# Finding a target electron affinity among single layers

The task is to find, among 10 single layers, one with an electron affinity of 2.44 eV, within 0.10 eV. Candidates are calculated one by one with HSE06 in Quantum ESPRESSO. The crystal structures were relaxed beforehand with a different method, PBEsol.

Earlier calculations give the band gap of each candidate:

\begin{tabular}{lr}
\hline
candidate & band gap (eV) \\
\hline
CrI3 & 2.03 \\
MgI2 & 4.88 \\
AgI & 3.21 \\
CrCoS2Br2 & 1.40 \\
Cs2S & 1.92 \\
MnCdBr2Cl2 & 4.09 \\
CrBr3 & 3.08 \\
AuBr & 1.23 \\
BePO3 & 4.81 \\
NaAlI4 & 2.61 \\
\hline
\end{tabular}

For single layers, a larger band gap mostly goes with a smaller electron affinity. We use this to pick the next candidate.

For NaAlI4, the first candidate, the calculation gives 3.81 eV.

The last result is too high. So a crystal with a larger band gap is next: MnCdBr2Cl2, with 4.09 eV. It gives 3.49 eV.

The result is above the target. So the next pick is MgI2, with a larger band gap of 4.88 eV. It gives 2.41 eV.

MgI2 reaches the target with 2.41 eV.